Finding a target formation energy among crystals of space group Amm2

The question is which of 12 crystals of space group Amm2 comes within 0.0800 eV/atom of a formation energy of -2.3194 eV/atom. Calculations with PBE in CP2K check one candidate at a time. Earlier calculations give the mean nearest-neighbour distance of each candidate:

<table>
<tr><th>candidate</th><th>mean nearest-neighbour distance (Å)</th></tr>
<tr><td>Ni2PdPtRu2Si3</td><td>2.33</td></tr>
<tr><td>Zr3Hf2TiC2N4</td><td>2.25</td></tr>
<tr><td>BaCaHf2O6</td><td>2.16</td></tr>
<tr><td>TiWSi4</td><td>2.56</td></tr>
<tr><td>Ti2TaNi3Ge3</td><td>2.48</td></tr>
<tr><td>CaTi2PbTeO5</td><td>2.06</td></tr>
<tr><td>NbWSi3Ge</td><td>2.67</td></tr>
<tr><td>ZrTiPb2O6</td><td>2.03</td></tr>
<tr><td>Sc3Hf3FeTe2</td><td>2.77</td></tr>
<tr><td>ZrTiVSi3</td><td>2.63</td></tr>
<tr><td>NbAlPb2O6</td><td>2.07</td></tr>
<tr><td>ZrHfS3O</td><td>2.33</td></tr>
</table>

Earlier results on crystals of space group Amm2 guide the selection. Where the mean nearest-neighbour distance is larger, the formation energy is mostly higher as well.

The first calculation treats TiWSi4 and yields -0.1782 eV/atom.

The result exceeds the target. We move to a smaller mean nearest-neighbour distance and pick ZrTiPb2O6 (2.03 Å), which gives -2.3592 eV/atom.

The value falls within the tolerance, which makes this the crystal the search looks for.